Target: band gap of AlInP2 (P-4m2) equal to 1.2 eV within 0.1 eV, varying share of P replaced by As. Method LDA, code FLEUR. The input structures are PBEsol-relaxed. The setting can only take the values 0, 25, 50, 75 and 100 %.

I began at 100 % and got 0.5 eV. Too low at the extreme setting means the remaining settings are all on one side. The next run uses 50 % and returns 0.9 eV. Right direction, too short. Going further, to 25 %, gives 1.2 eV. That is within the tolerance of the target, so the search stops here after three runs.